This search looked among 12 crystals of space group P4/mmm that contain rhodium for one with an elastic constant C44 of 191.83 GPa, within 5.00 GPa, calculating one candidate after another with PBEsol in Quantum ESPRESSO.

Each candidate's formation energy, known from previous calculations, is shown in the table below.

| candidate | formation energy (eV/atom) |
|---|---|
| NbNi2Rh | −0.390 |
| NbCo2Rh | −0.281 |
| NbRh | −0.435 |
| Al2NiRh | −0.852 |
| VRh | −0.380 |
| Al2RhIr | −1.010 |
| TaRh2Ir | −0.653 |
| AlCuRh2 | −0.517 |
| TaCo2Rh | −0.351 |
| NbRhIr2 | −0.604 |
| Al2CuRh | −0.654 |
| Al2PtRh | −1.003 |

The candidates were ordered using earlier results for crystals of space group P4/mmm that contain rhodium: in those, a higher formation energy mostly meant a higher elastic constant C44.

The search began with NbRh, which gave 118.30 GPa. This was too low, so a crystal with a higher formation energy came next: NbCo2Rh, whose formation energy was −0.281 eV/atom. It gave 191.48 GPa. The crystal sought had been found, after two runs.